**The share of Sb replaced by Ge that gives Al2GaInSb4 (P-4m2) a chosen lattice parameter c**

This entry records a search for the share of Sb replaced by Ge at which Al2GaInSb4 (P-4m2) attains a lattice parameter c of 12.462 Å to within 0.003 Å, using MACE-MPA-0+D3(BJ) in MACE. Calculations for this entry are available only at 0, 3.12, 6.25 and 12.5 %.

A first calculation at 0 % returns 12.476 Å.

Too high at the extreme setting, so the next run moves inward. At 3.12 % the result is 12.462 Å.

At 3.12 % the calculation gives 12.462 Å, which is close enough to 12.462 Å. In all, two runs were needed.